### Finding the biaxial strain in the (001) plane at which Si2GeN4 (Imma) reaches a chosen mean nearest-neighbour distance

We want to know the biaxial strain in the (001) plane for which the mean nearest-neighbour distance of Si2GeN4 (Imma) comes to 1.8326 Å within 0.0010 Å. Calculations with PBEsol, carried out in VASP 6.6.1, will tell us. Only -1.6, -0.8, 0, +0.8 and +1.6 % are available as settings for the runs, and any answer must be chosen from among them.

The first calculation, at -1.6 %, yields 1.8143 Å. Our current result is too low, and we know that stretching a crystal usually moves its atoms apart. This tells us which side of the range to search, and the next run, with -0.8 %, gives 1.8213 Å. The linear estimate based on the last two runs is about +0.49 %. Since +0.8 % is the nearest setting we have, we run there and find 1.8322 Å. Since the value now falls within the tolerance, no further runs are needed, and the search finishes after three runs.

Taken together, the calculations above make up the following list of runs, given in chronological order.

```
strain (%)  mean nearest-neighbour distance (Å)
-1.6                                     1.8143
-0.8                                     1.8213
0.8                                      1.8322
```